Among 11 films that contain cadmium, one is sought whose electron affinity equals 3.716 eV within 0.060 eV. The candidates are calculated one after the other with PBE in Quantum ESPRESSO.

For each candidate, the mean nearest-neighbour distance has already been calculated. The values are as follows.

```
candidate	crystal structure	film	mean nearest-neighbour distance (Å)
CdSiO3(100)	C2/m	20.2 Å	1.76
ZnCdTe2(11-20)	R3m	4.5 Å	2.66
CdHgSeS(11-20)	–	8 Å, Se at the surface	2.54
MgZnCdTe3(11-20)	P3m1	9.1 Å	2.71
Cd2AsCl(11-20)	P3m1	6.8 Å	2.59
ZnCdSe2(11-20)	P3m1	6.3 Å	2.49
ZnCdHgTe3(010)	Cm	4.6 Å	2.68
CdHg4Se5(100)	I-4m2	8.9 Å	2.63
ZnCdO2(010)	Cm	6.8 Å	1.99
CsCdBr3(10-10)	P6_3/mmc	20.5 Å	3.02
Zn2CdSe2S(010)	Cm	4.1 Å	2.36
```

Among films that contain cadmium, the electron affinity has in earlier results mostly fallen as the mean nearest-neighbour distance rises, and the search is guided accordingly.

The search begins with ZnCdO2(010). Its electron affinity is calculated to be 4.904 eV.

To lower the result, the search moves to a larger mean nearest-neighbour distance: Cd2AsCl(11-20), with 2.59 Å, gives 4.233 eV.

Since the value is too high, a candidate with a larger mean nearest-neighbour distance is chosen, namely MgZnCdTe3(11-20) (2.71 Å). The calculation gives 3.674 eV.

As this agrees with the target value of 3.716 eV within the tolerance, this crystal is the one sought.